The search covers 8 crystals that contain tin, with the goal of a band gap of 2.48 eV within 0.07 eV. One candidate at a time is calculated with mBJ, run in VASP. Before these calculations, all structures were relaxed with rev-vdW-DF2.

Each candidate's mean atomic mass, which is already available, is given in the table below.

```
candidate	structure	mean atomic mass (u)
Sn3SO6	P2_1/m	48
GeSnSe2	Pma2	87
MgSnO2	P2_1/m	44
TaSn2BiO6	Pmm2	72
GeSnO2	Cm	56
GeSnS4	P-3m1	53
GeSnSe2	P4mm	87
GeSnO2	P4/nmm	56
```

In earlier results for crystals that contain tin, candidates with a higher mean atomic mass have mostly had a smaller band gap. This is used here to narrow the choice.

1. We begin with GeSnO2 (P4/nmm), for which the calculation gives 1.21 eV.
2. To raise the value toward the target, we move to a lower mean atomic mass with MgSnO2, whose mean atomic mass is 44 u. Its result is 2.51 eV.

The result falls within the tolerance, so this crystal is the one sought, found after two runs.